The aim is to find, among 14 crystals that contain germanium, one whose shear modulus comes to 143.2 GPa, within 5.0 GPa. I ran PBEsol in VASP for one candidate at a time. Earlier calculations give the mean nearest-neighbour distance for all candidates. I list them below.

| candidate | structure | mean nearest-neighbour distance (Å) |
|---|---|---|
| GeS2 | I-42d | 2.23 |
| CdGeO3 | R-3 | 1.96 |
| Si2GeSnO8 | P2/m | 1.82 |
| SiGe2 | Imm2 | 2.41 |
| Ac2ZnGe | Heusler | 3.32 |
| ZrVGe2 | P4/mmm | 2.60 |
| MgGeP2 | I-42d | 2.38 |
| Si7Ge | Amm2 | 2.36 |
| SiGeSn2 | P-4m2 | 2.61 |
| Sr2SiGeO6 | Pmma | 2.00 |
| LiAuGe | P6_3/mmc | 2.66 |
| CuAgPdGe | F-43m | 2.66 |
| GeSnO4 | I4_1md | 1.91 |
| SiGe5N8 | R-3m | 1.91 |

For crystals that contain germanium, the earlier data suggest a pattern: the mean nearest-neighbour distance and the shear modulus mostly move in opposite directions. So when I needed a lower shear modulus, I looked at candidates with a larger mean nearest-neighbour distance.

The search began with CdGeO3, which gave a shear modulus of 55.2 GPa. The value lies below the target, so I went on to Si2GeSnO8, whose mean nearest-neighbour distance is smaller (1.82 Å). It gave 145.7 GPa. This crystal is the one I was looking for, so the search ends here.